Biaxial strain in its plane as a control on the band gap of GaTe (single layer)

At which biaxial strain in its plane would the band gap of GaTe (single layer) come to 1.716 eV, within 0.040 eV? We answered this with r2SCAN runs in GPAW 26.7.0. Runs were possible only at 0, +1.5, +3 and +6 %.

At 0 %, the first result was 1.815 eV.

Because the first run, at an extreme setting, already gave a value that was too high, the search could only move in one direction. +3 % came next and gave 1.519 eV.

Following a straight line through the previous two runs to about +1.0 %, we ran at the nearest setting, +1.5 %, and obtained 1.704 eV.

This met the target of 1.716 eV within the tolerance after three runs in total.

The runs are listed below in the order in which they were done.

| strain (%) | band gap (eV) |
|---|---|
| 0 | 1.815 |
| 3 | 1.519 |
| 1.5 | 1.704 |